Searching crystals that contain oxygen for a set heat capacity at 300 K

Which of 8 crystals that contain oxygen had a heat capacity at 300 K of 18.18 J/(K·mol of atoms), within 0.10 J/(K·mol of atoms)? We calculated one candidate after another with PBEsol in VASP. The table below lists the volume per atom of each candidate from earlier calculations.

| candidate | structure | volume per atom (Å³) |
|---|---|---|
| Si3GeO8 | Immm | 8.25 |
| Al2Cu3RhO6 | C2/m | 10.40 |
| CdTiO3 | R-3 | 11.78 |
| YOF | R-3m | 12.89 |
| MgCdGe2O6 | R3 | 10.56 |
| ZnO | zinc blende | 11.85 |
| InAgO2 | R-3m | 14.66 |
| ScTaO4 | P2/c | 11.60 |

The choice was guided by earlier results for crystals that contain oxygen: a larger volume per atom mostly went with a higher heat capacity at 300 K.

The first candidate was CdTiO3, with a heat capacity at 300 K of 19.87 J/(K·mol of atoms).

This was too high, so the next candidate had a smaller volume per atom: Al2Cu3RhO6, at 10.40 Å³. It gave 18.15 J/(K·mol of atoms).

This was the crystal the search had been looking for, found after two runs.